## Dependence of the volume per atom of Hf2Ti2NbC5 (R3m) on biaxial strain in the (0001) plane

The biaxial strain in the (0001) plane required for the volume per atom of Hf2Ti2NbC5 (R3m) to reach 11.598 Å³, within a tolerance of 0.030 Å³, is located by a series of r2SCAN runs in VASP 6.6.1. Only the settings -1.5, -0.75, 0, +0.75 and +1.5 % were accessible to the calculations.

At 0 %, a value of 11.337 Å³ is obtained.
Because stretching a crystal usually gives it more volume and the current value was too low, +0.75 % was chosen for the next run, giving 11.464 Å³.
Linear estimation based on the last two runs gives a setting of about +1.54 %. The run at +1.5 %, the closest available, results in 11.589 Å³.
The target of 11.598 Å³ is thus met within the tolerance, and no further runs were required.